### A crystal with the wanted minimum direct gap among crystals that contain aluminium

Using VASP with r2SCAN, candidates among 12 crystals that contain aluminium are calculated one by one until one has a minimum direct gap of 3.36 eV, within 0.10 eV. Geometries come from an earlier relaxation with PBEsol.

For each candidate the table gives the mean atomic mass, which is known beforehand.

| candidate | mean atomic mass (u) |
|---|---|
| AlIn2Sb3 (I-4m2) | 103.7 |
| NaLiAl2S4 (C222_1) | 26.5 |
| AlGaAg2O4 (Pc) | 47.1 |
| LuAl2BO6 (R32) | 33.6 |
| ScAl3Ga2N6 (P3m1) | 29.1 |
| Al2GaAs3 (I-4m2) | 58.1 |
| AlGaSe3 (R-3c) | 66.7 |
| MgZrAl2O6 (P4/mmm) | 26.5 |
| Sr2TaAlS6 (C2/m) | 57.6 |
| LaScAl2O6 (Fm-3m) | 33.4 |
| Al4As3P (Amm2) | 45.5 |
| AlGaInSb3 (Cm) | 96.1 |

Among crystals that contain aluminium, a higher mean atomic mass mostly goes with a smaller minimum direct gap, according to earlier results. The choice follows this.

1. Beginning with NaLiAl2S4 gives 4.17 eV.
2. To bring the value down, Al4As3P is chosen (mean atomic mass 45.5 u, higher). Result: 1.76 eV.
3. On a linear estimate, the required mean atomic mass is about 32.9 u. The nearest remaining crystal, LaScAl2O6 with 33.4 u, gives 2.15 eV.
4. The result lies below the target. The next candidate therefore has a lower mean atomic mass: ScAl3Ga2N6, at 29.1 u, which gives 3.40 eV.

Match found. The search ends with this crystal.